Using rSCAN in GPAW, we search for the pressure that gives RbBr (rock salt) a mean nearest-neighbour distance of 3.3615 Å, within 0.0100 Å. At settings other than 0, 1.5, 3 and 4.5 GPa, no runs could be done.

We start at 0 GPa, which gives 3.4597 Å. Up to this point the value was too high. It is known that pressure usually brings the atoms closer together, so the search moved to 3 GPa and obtained 3.2927 Å. A linear estimate from the last two runs puts the target at about 1.8 GPa, so the next run is at 1.5 GPa, the nearest setting available. It gives 3.3606 Å. This is within the tolerance, so the search ended after three runs.